Which strain along [100] under uniaxial stress brings the density of Hf3Nb2Mo3N8 (Pm) to 10.411 g/cm³, within 0.020 g/cm³? PET-OMat-S calculations in UPET give the answer. Settings are limited to -1.5, 0, +1.5 and +3 %.

The first run, at 0 %, gives 10.457 g/cm³. The current result is too high. This points to +3 %, because stretching a crystal usually lowers its density, and the run at +3 % gives 10.296 g/cm³. The linear estimate from the last two runs is about +0.9 %, so the next run is at +1.5 %, the nearest setting: 10.374 g/cm³. The search ends without a match. Of 0 % and +1.5 %, whose results enclose the target 10.411 g/cm³, +1.5 % is closer with 10.374 g/cm³, but still outside tolerance. A linear estimate places the target at about +0.8 %.

In order of execution, the runs described above were:

```
strain (%)	density (g/cm³)
0	10.457
3	10.296
1.5	10.374
```